Calculations with MACE-MPA-0, run in MACE, are made one candidate at a time to find which of 10 crystals that contain yttrium reaches a Debye temperature of 278.53 K, within 20.00 K.

The candidates and their known values of the mean atomic mass are given below.

| candidate | structure | mean atomic mass (u) |
|---|---|---|
| YAl2Ga4InN8 | Cm | 40.5 |
| LaLu3Y2O9 | Cm | 65.7 |
| Y4P2Se3 | P-6m2 | 72.7 |
| YSc4GaN6 | P2/c | 35.2 |
| LaYBr3Cl3 | P-6 | 71.7 |
| YNi3 | Cu3Au type | 66.2 |
| YNiBi | half-Heusler | 118.9 |
| YSc2Al2N5 | R-3m | 30.3 |
| YAsO3 | R3m | 42.4 |
| Y2InTl5 | I4/mmm | 164.3 |

Within crystals that contain yttrium, those with a higher mean atomic mass have mostly shown a lower Debye temperature in earlier results, and this guides the search.

1. Calculating YSc2Al2N5 first gives a Debye temperature of 769.92 K.
2. This is too high, so a crystal with a higher mean atomic mass is tried next: Y2InTl5, whose mean atomic mass is 164.3 u. It gives 167.24 K.
3. Too low. A lower mean atomic mass should help, so YNiBi (118.9 u) comes next and yields 285.50 K.

The result is close enough to 278.53 K, so this crystal is the one the search was looking for.